Target: lattice parameter a of Zr4HfTiN6 (Cm) equal to 12.13 Å (tolerance 0.04 Å). Varied: share of N replaced by Se. Method: r2SCAN, the unnamed code. Calculations are available only at 0, 5.56, 8.33 and 16.67 %.

Run 1: 8.33 %, result 12.44 Å. Since the result exceeds the target and one run cannot show the trend, 5.56 % is tried next. Result: 12.34 Å. Right direction, insufficient step. Next run at 0 %: 12.13 Å. That lies within the tolerance, so no further runs are made.